Using revM11 in VASP, I calculate the band gap of one candidate at a time until one of 8 crystals of four elements reaches 5.4 eV, within 0.2 eV. All structures come from an earlier relaxation with r2SCAN.

As a guide, here is the known mean atomic mass of each candidate.

```
candidate	structure	mean atomic mass (u)
MgAg2GeSe4	I-42m	78.6
InTlTeS4	I-4	82.1
ZnAg2GeTe4	I-4	108.0
Ga4SbAsP2	I-42m	67.2
In4SbAsP2	I-42m	89.7
Ba2TaBiO6	R-3	76.1
Ba2TaAsO6	Fm-3m	62.7
Al4SbAsP2	I-42m	45.8
```

Within crystals of four elements, the earlier data show that a higher mean atomic mass usually means a smaller band gap. This guides which crystal I look at next.

I start with Ba2TaBiO6, whose band gap comes out as 8.7 eV.

That is too high, so I turn to a crystal with a higher mean atomic mass: ZnAg2GeTe4, whose mean atomic mass is 108.0 u. It gives 4.8 eV.

That is too low, so I turn to a crystal with a lower mean atomic mass: In4SbAsP2, whose mean atomic mass is 89.7 u. It gives 4.4 eV.

With In4SbAsP2 the value moved the wrong way, which shows that the mean atomic mass is not the only thing that matters. The search goes on. Since the value is too low, I choose a crystal with a lower mean atomic mass, namely MgAg2GeSe4 at 78.6 u. Its result is 5.5 eV.

That matches the target of 5.4 eV, and I stop after four runs.